At which share of V replaced by Cr does the density of V (bcc) come to 6.86 g/cm³, within 0.06 g/cm³? The question is addressed by calculations with SevenNet-l3i5, carried out in SevenNet 0.13.0. Calculations are available only at 0, 25, 50, 75 and 100 %, so the question can be answered only for these settings.

The search begins at 100 %, where the result is 7.44 g/cm³. Because the opening run at the extreme end of the range already produced a value above the target, the search could move in one direction only. At 75 % the result was 7.18 g/cm³. According to a linear estimate from the last two runs, the target lies at about 44 %. A run at the nearest available setting, 50 %, gives 6.87 g/cm³. With this value inside the tolerance, no further runs are needed.